**Search among silver vacancies for a target defect formation energy**

This search looked among 8 silver vacancies for one with a defect formation energy of 0.302 eV, within 0.030 eV. Candidates were calculated one after another using r2SCAN in the unnamed code. Before the search, the outward shift of the neighbours of each candidate was already known from earlier calculations:

```
candidate,crystal structure,defect,mean outward shift of neighbours (Å)
AgHgAsS3,Cc,"Ag vacancy, cell of 35 atoms",0.127
AgAu7,Fm-3m,"Ag vacancy, cell of 31 atoms",-0.047
BaAg2O2,I4_1/amd,"Ag vacancy, cell of 29 atoms",0.220
GaAgO2,P3m1,"Ag vacancy, cell of 35 atoms",-0.044
NiAg2Sn,P4/nmm,"Ag vacancy (13-fold site), cell of 31 atoms",-0.048
CuAgHgGeTe4,I-4,"Ag vacancy, cell of 31 atoms",-0.194
CuAgBr2,P-4m2,"Ag vacancy, cell of 31 atoms",-0.146
Ag3Au,I4/mmm,"Ag vacancy (site 1 of 2), cell of 31 atoms",-0.041
```

For silver vacancies, earlier results indicated that the defect formation energy is mostly higher where the outward shift of the neighbours is larger. This was used to pick candidates.

The first candidate was the Ag vacancy in CuAgBr2, with a defect formation energy of -0.167 eV.

To raise the value, a larger outward shift of the neighbours was needed. The Ag vacancy in Ag3Au, with an outward shift of the neighbours of -0.041 Å, came next and gave 0.803 eV.

From the last two results, a straight line pointed to an outward shift of the neighbours of about -0.095 Å. The remaining crystal closest to this was the Ag vacancy in NiAg2Sn, with -0.048 Å. Its result was 0.475 eV.

The search ended without a match. Based on the results obtained and the rule that guided the search, the wanted crystal was expected to have an outward shift of the neighbours between -0.146 Å and -0.048 Å, but none of the untried candidates fell in that range. The closest result was that of the Ag vacancy in NiAg2Sn, at 0.475 eV.